# Uniaxial stress of ZrTe (WC type) as a function of strain along [0001] under uniaxial stress

At which strain along [0001] under uniaxial stress does the uniaxial stress of ZrTe (WC type) equal 1.5 GPa, within 0.3 GPa? PBEsol calculations in CP2K are used to answer this. Runs are available at -2.4, -1.2, +1.2 and +2.4 % and at no intermediate or further settings.

Starting at +2.4 %, the calculated value is 3.0 GPa.

The result so far is too high. Since more stretching needs more tensile stress, the next run used +1.2 %, which gave 1.5 GPa. The result is within the tolerance, which ends the search. In total, two runs were needed.